Starting from 13 crystals that contain tellurium, candidates were calculated one by one with SevenNet-l3i5 in SevenNet to find one with a density of 6.465 g/cm³, within 0.200 g/cm³.

The following table lists the mean atomic mass of each candidate, which was known before any calculation.

| candidate | structure | mean atomic mass (u) |
|---|---|---|
| Fe2TeS3 | Pm | 55.9 |
| Be2Cd3Te5 | R3m | 99.3 |
| Mg2TeS | P4/mmm | 52.1 |
| PdPtTe2 | P-3m1 | 139.2 |
| Pb8Te3Se3S2 | Pmm2 | 146.3 |
| Zn3Te2Se | P-3m1 | 88.4 |
| GaInCu2Te4 | I-4 | 102.8 |
| AlGaTeO6 | P-42_1m | 35.6 |
| Cd8Te3Se3S2 | Pmm2 | 98.9 |
| In2SnTe | I-42d | 119.0 |
| MoTeO6 | P2_1/m | 39.9 |
| Bi4TeSeO4 | Cmmm | 110.6 |
| Hg3PbTe2Se2 | Pm | 152.8 |

Candidates were chosen using a trend seen in earlier results for crystals that contain tellurium, where a higher mean atomic mass mostly came with a higher density. First, PdPtTe2 was calculated, giving 10.346 g/cm³. Being too high, this pointed to a crystal with a lower mean atomic mass. The choice was Mg2TeS, with 52.1 u, and it gave 3.878 g/cm³. The straight line through the two latest results met the target at a mean atomic mass of about 86.9 u, and Zn3Te2Se, at 88.4 u, was the nearest candidate left. It gave 6.536 g/cm³. The value was within the tolerance, so this crystal was taken as the result of the search.